Among 9 crystals of space group P2, a formation energy of -2.673 eV/atom, within 0.100 eV/atom, is sought. Each candidate is calculated in turn with LDA in SIESTA 5.4.2.

Each candidate is listed with its known mean atomic mass:

```
candidate   mean atomic mass (u)
Si4GeSn3                    67.6
ZrHfTiNbO8                  44.9
AgAuSn6Bi2                 143.5
NiAuSn6Bi2                 138.6
ZrHfNbMoO8                  48.9
Si10GeSn5                   59.2
ZnCdWMoO8                   48.8
TiTaNbSi6                   54.5
AuMo2SbO8                   53.2
```

For crystals of space group P2, earlier results link a higher mean atomic mass to a higher formation energy in most cases. The choice follows this rule. The first candidate is ZrHfTiNbO8, with a formation energy of -3.528 eV/atom. The result lies below the target, so Si4GeSn3 is tried next, as its mean atomic mass is higher (67.6 u). It gives 0.126 eV/atom. The last two results, joined by a straight line, suggest a mean atomic mass of about 50.2 u. The nearest candidate still available is ZrHfNbMoO8 at 48.9 u. It gives -3.208 eV/atom. Following a linear estimate, the target should lie at a mean atomic mass of about 51.9 u. No remaining crystal is closer to this than AuMo2SbO8, at 53.2 u. Its result is -1.851 eV/atom. No candidate was found for the target of -2.673 eV/atom. The expected mean atomic mass lies between 48.9 u and 53.2 u, as set by the results and the search rule, and no untried candidate has a value there. ZrHfNbMoO8 came closest, with -3.208 eV/atom.